**Finding the biaxial strain in the (0001) plane that gives ZrHf (WC type) a target mean nearest-neighbour distance**

For ZrHf (WC type), we look for the biaxial strain in the (0001) plane at which the mean nearest-neighbour distance comes to 3.166 Å within 0.001 Å. All runs use PBE and are done in CP2K. Runs can be done at 0, +1, +2 and +3 %, but not at any setting in between or beyond.

A first calculation at +2 % yields 3.169 Å.
That is too high, and one run does not show which way to go, so a second run is made at +3 %. It gives 3.166 Å.
That meets the target of 3.166 Å. The search is complete after two runs.